## Which of the crystals with the zinc-blende structure has the wanted band gap?

Using PBE0 in PySCF, we search 13 crystals with the zinc-blende structure for one with a band gap of 3.506 eV, allowing a deviation of 0.200 eV. Candidates are calculated one at a time. Note the two steps: the structures were relaxed with PBE, and the properties were calculated afterwards with a different method. For every candidate, the mean atomic mass is already known. It is given in the following table.

| candidate | mean atomic mass (u) |
|---|---|
| AgBr | 93.9 |
| CuBr | 71.7 |
| ZnTe | 96.5 |
| GeC | 42.3 |
| InSb | 118.3 |
| SiSn | 73.4 |
| BSb | 66.3 |
| GaN | 41.9 |
| CdS | 72.2 |
| SiGe | 50.4 |
| BAs | 42.9 |
| BN | 12.4 |
| RbF | 52.2 |

In earlier results for crystals with the zinc-blende structure, the mean atomic mass and the band gap mostly move in opposite directions, so a higher mean atomic mass points to a smaller band gap. This guides the choice.

1. For SiSn, the first candidate, the calculated band gap is 1.692 eV.
2. That is too low. Moving to a lower mean atomic mass, we take BAs, whose mean atomic mass is 42.9 u. Its result is 2.605 eV.
3. Drawing a straight line through the previous two points, the target should be near a mean atomic mass of 12.8 u. The nearest remaining candidate is BN, at 12.4 u, which gives 6.618 eV.
4. The linear estimate from the last two results is a mean atomic mass of about 36.1 u. The closest remaining candidate is GaN, with 41.9 u, and it yields 3.368 eV.

With a result this close to 3.506 eV, this crystal is the answer, found after four runs.